For TiMnO4 (Cmmm), the biaxial strain in the (100) plane is to be found at which the density equals 4.68 g/cm³ to within 0.01 g/cm³. The question is answered by calculations with LDA, using VASP. No settings other than 0, +0.8, +1.6 and +2.4 % were considered in the calculations.

The search is started at 0 %, where 4.86 g/cm³ is obtained. The next run used +0.8 %, which gave 4.80 g/cm³. This setting was chosen on the side indicated by physics, since stretching a crystal usually lowers its density and the preceding value was too high. The last two runs, joined by a straight line, place the target at about +2.40 %. At +2.4 %, the nearest setting available, 4.68 g/cm³ is obtained. The deviation from the target is within the tolerance. The search was therefore closed.